Setting the volume per atom of CdSiCS (P3m1) through adjustment of the strain along [0001] under uniaxial stress

For CdSiCS (P3m1), the strain along [0001] under uniaxial stress is sought at which the volume per atom equals 15.91 Å³ within 0.01 Å³. The search uses PBE as implemented in VASP. It should be borne in mind that the workflow permits runs at -1.5, -1, -0.5 and 0 % alone.

The first run, at -1 %, gives 15.87 Å³. The value so far is too low. Since stretching a crystal usually gives it more volume, the next setting lies on the side this indicates, and 0 % gives 15.96 Å³. The last two points, joined by a straight line, meet the target at around -0.56 %. Taking the nearest available setting, -0.5 %, the result is 15.91 Å³. The result is within tolerance, which concludes the search.